To find which of 9 crystals of space group Fmmm reaches a density of 17.27 g/cm³ within 0.60 g/cm³, the candidates are calculated in turn with r2SCAN in VASP. The candidates are listed below together with their mean atomic mass, which does not need to be calculated.

```
candidate  mean atomic mass (u)
Ta2F                     126.97
In2TeS                    97.32
Ti2W5                    144.99
NbW6                     170.85
Ga2TeS                    74.78
Al2TeS                    53.41
TaW6                     183.43
Sc2PCl                    39.08
Ta2W3                    182.68
```

In earlier results for crystals of space group Fmmm, the density mostly rises with the mean atomic mass, so that a higher mean atomic mass goes with a higher density. The candidates are chosen accordingly.

The first calculation is for Ga2TeS. Its density comes out as 4.86 g/cm³.

Since the value is too low, a candidate with a higher mean atomic mass is chosen next. This is Ta2W3, whose mean atomic mass is 182.68 u, and its result is 18.21 g/cm³.

The last two results, joined by a straight line, meet the target at a mean atomic mass of about 175.08 u. Of the remaining crystals, NbW6 (170.85 u) is closest. It gives 17.51 g/cm³.

This crystal is the one that was looked for, so the search ends here.